For Na2S (antifluorite) we are looking for the biaxial strain in the (001) plane that gives a minimum optical phonon frequency of 176.05 cm⁻¹, with a tolerance of 0.40 cm⁻¹. The calculations use PET-OMat-S in UPET 0.3.1. Keep in mind that runs are possible only at -1.6, -0.8, 0, +0.8 and +1.6 %, and at no other setting.

The first run is at 0 %, and it gives 178.49 cm⁻¹. The value is above the target, and one point doesn't show us the direction. A second run at -1.6 % gives 179.30 cm⁻¹. We moved away from the target there. So the next run is on the other side, at +1.6 %, and gives 170.51 cm⁻¹. We know the answer lies somewhere between 0 % and +1.6 %. So we pick +0.8 % in that range and get 176.19 cm⁻¹. That is within the tolerance of the target, so the search ends here.